At what share of Pt replaced by Pd does the mean nearest-neighbour distance of Pt (fcc) come to 2.7877 Å, to within 0.0004 Å? I looked for it with PBE, run in VASP. I can only run it at 0, 25, 50, 75 and 100 %.

I started at 50 %. That gives 2.7890 Å. That lies above the target. A second run at 25 % was needed to find the direction. It gives 2.7984 Å. That step went the wrong way. So I tried 75 %, on the other side. It gives 2.7879 Å. This is close enough to 2.7877 Å. The search ends after three runs.

For reference, this is the full list of runs in order.

| share replaced (%) | mean nearest-neighbour distance (Å) |
|---|---|
| 50 | 2.7890 |
| 25 | 2.7984 |
| 75 | 2.7879 |